The question now is at which biaxial strain in the (001) plane the minimum direct gap of Mg3ZnO4 (C2/m) reaches 3.712 eV, to within 0.010 eV. I answer it with PBEsol calculations in VASP 6.6.1. Runs are possible at -3.6, -2.4, -1.2 and 0 %, and at no other settings.

The first run, at -3.6 %, gives 3.853 eV.

My first run used a setting at one end of the range, and the value came out too high. That leaves settings on one side only, so I try -1.2 % next, which gives 3.717 eV. This is near enough to 3.712 eV, and the search is finished.